**SnO2 (rutile): adjusting biaxial strain in the (001) plane to reach a chosen density**

This search fixes the biaxial strain in the (001) plane for which SnO2 (rutile) reaches a density of 6.622 g/cm³, give or take 0.010 g/cm³. Calculations: CHGNet 0.3.0, the chgnet package. We can run the calculations only at -3, -2, -1 and 0 %.

The run at -2 % gives 6.773 g/cm³. We know that stretching a crystal usually lowers its density. With the value too high, the next setting is -1 %, and it returns 6.704 g/cm³. The linear estimate from the last two runs points to +0.2 %. We run at 0 %, the closest setting we have, and get 6.623 g/cm³. The value is close enough to 6.622 g/cm³, so the search closes after three runs.